Task: find the strain along [110] under uniaxial stress at which the minimum direct gap of K2TaSbO6 (P4/mmm) reaches 1.152 eV, within 0.020 eV. Calculations use PBEsol in VASP. The available settings are limited to 0, +1, +2 and +3 %, and no runs are possible in between.

The initial calculation is made at 0 % and returns 1.360 eV. With +1 %, the next run gives 1.262 eV. This follows from the first run, which used the outermost setting and returned a value that was too high, so only one side of the range was left to search. A straight line through the last two runs reaches the target at about +2.1 %. The nearest available setting, +2 %, gives 1.154 eV. That meets the target of 1.152 eV within the set tolerance, so no further runs are needed.